The question is which of 10 crystals of space group P4/mbm has a bulk modulus of 152 GPa, within 6 GPa. The bulk modulus is calculated one candidate at a time with PBE in the unnamed plane-wave code. The formation energy of each candidate is known from earlier calculations. The values are listed below.

| candidate | formation energy (eV/atom) |
|---|---|
| MgHfO3 | -2.798 |
| LiRh2Si2 | -0.757 |
| HfPbO3 | -2.491 |
| LiY2Si2 | -0.671 |
| Rb2ClF | -2.228 |
| Ca3Ag2 | -0.300 |
| Ca3In2 | -0.397 |
| ScAlO3 | -3.009 |
| SrHfO3 | -3.317 |
| Ca3Mg2 | -0.034 |

Earlier results indicate a rule for crystals of space group P4/mbm. Those with a higher formation energy mostly show a lower bulk modulus. The search relies on this rule.

The calculation for Ca3In2 comes first. It yields 30 GPa.

This is too low. A crystal with a lower formation energy is next: HfPbO3, with -2.491 eV/atom. It gives 157 GPa.

HfPbO3 gives 157 GPa, which meets the target. Two runs were made in all.